### Finding the share of Co replaced by Ru that gives Co2NiRh (Pmm2) a chosen lattice parameter c

For Co2NiRh (Pmm2), we look for the share of Co replaced by Ru that gives a lattice parameter c of 4.5179 Å, to within 0.0040 Å. Each run is a PET-OMat-S calculation in UPET. Only the settings 0, 6.25, 12.5 and 25 % are open to calculation, and no values in between can be tried.

The first run, at 6.25 %, gives 4.4568 Å.

This is too low, and a single run does not tell us which way to go. A second run at 25 % gives 4.5201 Å. That is close enough to the target of 4.5179 Å, so we stop.